Among 13 crystals of space group P6_3/mmc, we look for one with a maximum zone-centre phonon frequency without LO shift of 758.3 cm⁻¹, to within 20.0 cm⁻¹. Calculations use PBEsol in VASP 6.6.1, one candidate per run. For each candidate, the bulk modulus from earlier calculations is listed here.

```
candidate  bulk modulus (GPa)
Ti2Zn                   122.1
Ti2Sn                   125.3
GaCuO2                  167.4
Li2MgGa                  31.4
Na3Bi                    18.1
NaNbS2                   83.1
GaAgO2                  155.8
Cs2S                     18.6
AlN                     214.8
Sn                       42.3
AlInS3                   85.1
BaLiBi                   29.8
LaLuO3                  139.9
```

Among crystals of space group P6_3/mmc, a higher bulk modulus has mostly gone with a higher maximum zone-centre phonon frequency without LO shift in earlier results, and this guides which candidate we try. For GaAgO2, the first crystal calculated, the maximum zone-centre phonon frequency without LO shift is 684.1 cm⁻¹. Because the result is too low, GaCuO2 is calculated next. Its bulk modulus of 167.4 GPa is higher, and it yields 748.9 cm⁻¹. That matches the target within the tolerance. This crystal is the one we were looking for.